Target: a volume per atom of 12.194 Å³ for Fe2NiPt (Pmmm), within 0.008 Å³, to be reached by adjusting the strain along [010] under uniaxial stress. Runs use PBEsol in VASP. Runs are possible only at -1.2, 0, +1.2 and +2.4 %.

The first run, at -1.2 %, gives 12.101 Å³. Current result too low, and stretching a crystal usually gives it more volume, so the search moves to +1.2 %. Result: 12.199 Å³. Target reached within the tolerance after two runs, so no further runs are needed.